### The biaxial strain in the (010) plane at which Nb7MoN8 (Pmm2) reaches the wanted volume per atom

To find the biaxial strain in the (010) plane at which Nb7MoN8 (Pmm2) has a volume per atom of 10.94 Å³ (within 0.02 Å³), I did a series of PET-OMat-S runs with UPET. I should mention that I'm limited to -1.6, -0.8, 0, +0.8 and +1.6 %, and runs at any other setting aren't possible.

A first calculation at 0 % came out at 10.81 Å³. Because stretching a crystal usually gives it more volume, a value that is too low tells you which side of the range to search. I therefore went to +1.6 % and got 11.05 Å³.

A straight line through the last two runs reaches the target at about +0.87 %. The nearest available setting is +0.8 %, which gave 10.93 Å³. This meets the target of 10.94 Å³. The answer is therefore +0.8 %, with 10.93 Å³, found in three runs.